Tuning the lattice parameter a of HfNbNi2 (P4/mmm) by pressure

HfNbNi2 (P4/mmm), lattice parameter a. Want 3.067 Å, within 0.003 Å. Will scan pressure. PET-OMat-S calculations in UPET. Settings are limited to 0, 3, 6 and 9 GPa. Other values cannot be run.

Initial setting 0 GPa. Got 3.089 Å. So far the value is too high. We know that pressure usually shortens the lattice parameters. That points to 3 GPa, which gives 3.068 Å. That is within the tolerance. We stop here.